## Matching a required minimum optical phonon frequency within crystals of space group Pmm2 that contain boron

A minimum optical phonon frequency of 168.2 cm⁻¹, to within 5.0 cm⁻¹, is sought among 13 crystals of space group Pmm2 that contain boron. One candidate at a time is calculated with PET-OMat-S in UPET.

For each candidate, the bulk modulus from earlier calculations is given in the table below.

| candidate | bulk modulus (GPa) |
|---|---|
| AlBSbAs | 75.1 |
| In4B4Sb5As3 | 58.7 |
| AlBSbP | 79.4 |
| Ga5BSb5As | 52.0 |
| In2B2SbAs2P | 72.0 |
| Al3BAsP3 | 89.7 |
| AlBAsN | 118.4 |
| GaBAsP | 98.5 |
| InBAsP | 81.0 |
| RuOsB4 | 286.3 |
| MnIrB4 | 276.7 |
| MgGaB2C2 | 109.3 |
| Ga2InBSb4 | 49.5 |

In earlier results for crystals of space group Pmm2 that contain boron, the bulk modulus and the minimum optical phonon frequency mostly rise together: a higher bulk modulus is accompanied by a higher minimum optical phonon frequency. The choice of candidates follows this trend. Starting with Ga2InBSb4, the result is 38.8 cm⁻¹. Too low a value calls for a higher bulk modulus, and MnIrB4, with 276.7 GPa, is calculated next, yielding 171.4 cm⁻¹. The target, 168.2 cm⁻¹, is met by this crystal, which is therefore the one sought.